The search looks among 13 crystals that contain gallium for one with a mean nearest-neighbour distance of 2.3828 Å, within 0.0200 Å. Each candidate is calculated in turn with revPBE+D3(BJ) in CP2K. Each candidate's mean atomic mass is known beforehand, as listed below.

```
candidate,structure,mean atomic mass (u)
AlGa2InSe6,R3,75.5
LaGa2,P6/mmm,92.8
Ga4InN5,I-4m2,46.4
Ga3InAs4,P-43m,78.0
Ga2AsP,Cm,61.3
GaB3P4,P-43m,28.3
Al3Ga2As3P2,Imm2,50.7
Al3Ga2As5,I-4m2,59.5
GaIn2Cu3Se6,P-4m2,80.3
GaN,wurtzite,41.9
Ga2In2SbAs2P,Pmm2,84.0
AlGaO3,R3c,28.9
GaInP2,P-4m2,61.6
```

The search was guided by earlier results for crystals that contain gallium. In these, the mean nearest-neighbour distance is mostly larger where the mean atomic mass is higher.

The first calculation, for Ga2In2SbAs2P, gives 2.5008 Å. The result is above the target. So the next candidate has a lower mean atomic mass: AlGa2InSe6, at 75.5 u. It gives 2.5277 Å. The result for AlGa2InSe6 goes against the rule of thumb. It lies further from the target. Factors other than the mean atomic mass matter as well. The search goes on. With the value above the target, we turned to GaInP2, whose mean atomic mass is lower at 61.6 u, giving 2.4117 Å. A straight line through the two latest results points to a mean atomic mass near 58.1 u. Al3Ga2As5 has a mean atomic mass of 59.5 u, the closest among those left. The result is 2.4357 Å. For Al3Ga2As5, the value went the wrong way. So the mean atomic mass alone does not decide the result. The search goes on. As the value is above the target, Al3Ga2As3P2 is tried next, having a lower mean atomic mass (50.7 u). It yields 2.3921 Å. This crystal is the one sought. The search needed five runs in total.